Which biaxial strain in the (11-20) plane gives Mg3Zn4O7 (R3m) a volume per atom of 12.268 Å³? The tolerance is 0.030 Å³. Runs with SevenNet-l3i5 in SevenNet settle this. The permitted settings are -1, 0, +1 and +2 %. Runs at other settings are not possible.

Starting at 0 % gives a value of 12.348 Å³.

The value so far is too high. It is known that stretching a crystal usually gives it more volume. The next setting is chosen on the side this points to. That setting is −1 %. It gives 12.211 Å³. The results for −1 % and 0 % straddle 12.268 Å³. The two settings are neighbours, so no setting lies between them. Neither result is close enough. The closest setting is −1 %, with a value of 12.211 Å³. The target would be reached at about −0.6 % on a straight line.